## Search among crystals that contain indium for a wanted band gap

This search went through 13 crystals that contain indium to find one with a band gap of 1.87 eV, within 0.07 eV, with the band gap obtained for each candidate in turn from r2SCANh calculations in the unnamed code. Before these calculations, the structures were relaxed with PBEsol.

The following table lists the mean atomic mass, already known for each candidate.

| candidate | mean atomic mass (u) |
|---|---|
| ScGaIn2N4 (R-3m) | 50 |
| In2S3 (Imm2) | 65 |
| Al2InB2N5 (R3m) | 26 |
| AlGa3In2Sb6 (P3m1) | 100 |
| Sc2InBN4 (Cm) | 34 |
| In3As2P (P3m1) | 88 |
| YScGaInN4 (R3m) | 47 |
| In5Sb2P3 (I-4m2) | 91 |
| AlGa3In2N6 (P3m1) | 46 |
| ScInN2 (C2/m) | 47 |
| InCuO2 (R-3m) | 53 |
| GaInN2 (P3m1) | 53 |
| AgInTe2 (P-4m2) | 119 |

The choice of the next candidate followed earlier results for crystals that contain indium, in which a higher mean atomic mass was mostly accompanied by a smaller band gap.

First, In3As2P was calculated, giving a band gap of 0.84 eV.

Since the value was too low, the next candidate had a lower mean atomic mass. This was AlGa3In2N6, with a mean atomic mass of 46 u, and it gave 1.47 eV.

Because the last result was too low, Al2InB2N5, with a lower mean atomic mass of 26 u, was calculated next and gave 2.01 eV.

Drawing a straight line through the last two results gave a mean atomic mass of about 31 u for the target. We chose Sc2InBN4, whose mean atomic mass of 34 u was nearest among those left, and obtained 1.83 eV.

This was the crystal in question, found after four runs.